## Target lattice parameter b of WSnO5 (Pm) and the pressure that yields it

For WSnO5 (Pm), we vary the pressure until the lattice parameter b matches 3.71 Å within 0.01 Å. All runs use PBE in VASP. The available settings are limited to 0, 4, 8, 12 and 16 GPa.

A first run at 0 GPa gives a value of 3.80 Å. So far the result is too high. From physics, pressure usually shortens the lattice parameters. This points to 8 GPa, and the run gives 3.75 Å. A straight line through the last two runs reaches the target at about 14.4 GPa. The nearest available setting is 16 GPa, which gives 3.71 Å. This lies within the tolerance of the target, and the search ends here.